Which of 9 crystals of space group P4/mmm has a shear modulus of 42.95 GPa, within 3.00 GPa? The shear modulus is calculated for one candidate at a time, with PBEsol in VASP.

Earlier calculations give the volume per atom of each candidate. The table lists these values.

```
candidate  volume per atom (Å³)
K2IF                     34.544
Al2CoOs                  12.540
TaVW2                    15.444
Mg2ZrTiO6                12.258
HfCo2Si                  12.465
Ti3Zn2W                  15.279
Sr2ZrTiO6                12.978
LuBi2ClO4                16.068
TiSiPb2O6                11.171
```

We choose candidates using a trend in earlier results for crystals of space group P4/mmm. In these, the shear modulus is mostly lower when the volume per atom is larger.

We start with Ti3Zn2W, which gives 60.67 GPa.

Since the value is too high, we move to a larger volume per atom. The candidate is TaVW2 (15.444 Å³), which gives 83.14 GPa.

This goes against the rule of thumb. TaVW2 moved the result away from the target, so other factors besides the volume per atom matter. The search continues. Since the value is too high, we move to a larger volume per atom. The candidate is LuBi2ClO4 (16.068 Å³), which gives 42.08 GPa.

This is the crystal we were looking for. No more candidates are needed.